Selecting from crystals of space group P3m1 by minimum direct gap

Among 10 crystals of space group P3m1, one with a minimum direct gap of 1.531 eV (tolerance 0.200 eV) is sought. The minimum direct gap is calculated candidate by candidate using PBE in the unnamed code. Previously calculated values of the formation energy are as follows for each candidate.

```
candidate,formation energy (eV/atom)
ZnSiN2,-0.431
CsAu3AsCl,-0.394
Al2InN3,-0.751
CdHgS2,-0.402
Hf2Si3C5,-0.117
KTlSnF6,-2.487
CsTlSnF6,-2.505
ZnPbS2,-0.534
RbTlSnF6,-2.494
MgZn2Se3,-0.880
```

The choice is guided by earlier results for crystals of space group P3m1: in these, the minimum direct gap is mostly smaller where the formation energy is higher.

The search starts with RbTlSnF6, which gives 4.996 eV. As the result is too high, the search moves to a higher formation energy, choosing Al2InN3 (-0.751 eV/atom). This gives 1.103 eV. A linear estimate from the last two results points to a formation energy of roughly -0.943 eV/atom. The closest remaining candidate is MgZn2Se3, at -0.880 eV/atom, which gives 1.411 eV. This crystal is therefore the one that was looked for, and no further candidates need checking.